For Hf2Ti2NbN5 (Imm2), a formation energy of −1.36 eV/atom is wanted, within 0.04 eV/atom. The share of N replaced by C that gives it is found from PBEsol calculations in the unnamed plane-wave code. Only the settings 0, 40, 60, 80 and 100 % are available for runs.

The search is started at 0 %. The result is −1.74 eV/atom. Too low a value was returned by the first run. That run had been made at an extreme setting. For this reason the remaining candidates all lie on one side, and 40 % is taken next. The result is −1.45 eV/atom. A straight line through the last two results points to about 52 %. The closest available setting, 60 %, gives −1.26 eV/atom. No setting meets the tolerance. The target of −1.36 eV/atom lies between the results of 40 % and 60 %, which are neighbours among the available settings. Neither result is close enough. The nearest is obtained with 40 %, at −1.45 eV/atom. A straight line between the two results reaches the target at about 49 %.

A summary of every run is given in the following table, in the order of calculation.

| share replaced (%) | formation energy (eV/atom) |
|---|---|
| 0 | −1.74 |
| 40 | −1.45 |
| 60 | −1.26 |